HfPtSe4 (P2/m): finding the biaxial strain in the (100) plane that gives the wanted volume per atom

The question here is which biaxial strain in the (100) plane gives HfPtSe4 (P2/m) a volume per atom of 23.871 Å³, within 0.070 Å³. I calculated it with rev-vdW-DF2 in CP2K 2026.2. Runs are possible at -3, -1.5, 0, +1.5 and +3 % and at no other settings.

First run: 0 %, result 23.684 Å³. The result so far is too low. Since stretching a crystal usually gives it more volume, I moved to +3 %, which gives 24.381 Å³. The linear estimate from the last two points is about +0.8 %. I ran the closest available setting, +1.5 %, and got 24.048 Å³. Result of the search: no setting fits. 23.871 Å³ falls between the results for the neighbouring settings 0 % and +1.5 %, outside the tolerance of both. Closest is +1.5 % (24.048 Å³). A straight line through the two results crosses the target at about +0.8 %.